We look for the biaxial strain in the (001) plane that gives MnFe4Co3 (Cmm2) a strain normal to the plane of 0.94 %, within 0.10 %. Each run is a MACE-MPA-0 calculation in MACE 0.3.16. Runs were possible at a fixed set of settings only. These were -1.5, -0.75, +0.75 and +1.5 %.

The search begins at +1.5 %, with a result of −1.06 %. The current value is too low. Here the physics helps, since a crystal that is stretched in a plane usually gets thinner across it. The next setting is therefore +0.75 %. It gives −0.52 %. A straight line through the last two runs hits the target at about −1.28 %. The nearest available setting is −1.5 %. It gives 0.96 %. The value is within the tolerance. No further runs are needed.